Choosing the share of Se replaced by S for a wanted band gap of HfPtSe4 (single layer)

Which share of Se replaced by S brings the band gap of HfPtSe4 (single layer) to 0.57 eV, within 0.02 eV? PBEsol calculations in GPAW give the answer. Calculations can be done at 0, 12.5, 62.5, 87.5 and 100 % and at no other settings.

The search starts at 87.5 %, which gives 1.07 eV. Too high. One run gives no direction, so the second is at 100 %, giving 1.21 eV. A straight line through the last two runs reaches the target at about 43 %. The nearest available setting, 62.5 %, gives 0.88 eV. A straight line through the two latest runs hits the target at about 27 %. At 12.5 %, the nearest available setting, the result is 0.64 eV. Right direction, not far enough. Next is 0 %, which gives 0.58 eV. This is within tolerance of the target, so the search ends.